Calculations with AM05 in ABINIT were run for CaH2 (fluorite) to find the pressure giving a mean nearest-neighbour distance of 2.2966 Å, within 0.0040 Å. Only the settings 0, 1.5, 3 and 4.5 GPa were accessible to the calculations.

A first run was made at 0 GPa. It gave 2.3355 Å. Because pressure usually brings the atoms closer together, a value that was too high pointed towards 3 GPa. The run at 3 GPa gave 2.2883 Å.

The target lay between the results at 0 GPa and 3 GPa, so the next run was made at 1.5 GPa, between the two. It gave 2.3105 Å. Both 1.5 GPa and 3 GPa were run, and their results bracketed 2.2966 Å without either falling inside the tolerance. The nearer one was 3 GPa, which gave 2.2883 Å. Joining the two results by a straight line suggested that the target would be met at about 2.4 GPa.

Below, the runs are listed in the order they were made.

| pressure (GPa) | mean nearest-neighbour distance (Å) |
|---|---|
| 0 | 2.3355 |
| 3 | 2.2883 |
| 1.5 | 2.3105 |